To find the pressure at which ZnO (wurtzite) has a minimum direct gap of 0.92 eV, within 0.01 eV, a series of PBE calculations was run in CP2K. Structural relaxation was carried out in advance with PBEsol, and the values were calculated for those structures. Runs can be performed at 0, 4, 8 and 12 GPa, and at no settings in between.

The first run, at 0 GPa, gives 0.81 eV. The opening run sat at one end of the available settings, and the value it produced was too low. The remaining candidates all lie on one side, so 8 GPa comes next. Its result is 0.89 eV. From the last two runs, a linear estimate puts the target at about 11.0 GPa. The closest setting available is 12 GPa, and there the result is 0.92 eV. Since this falls within the tolerance, the search is finished.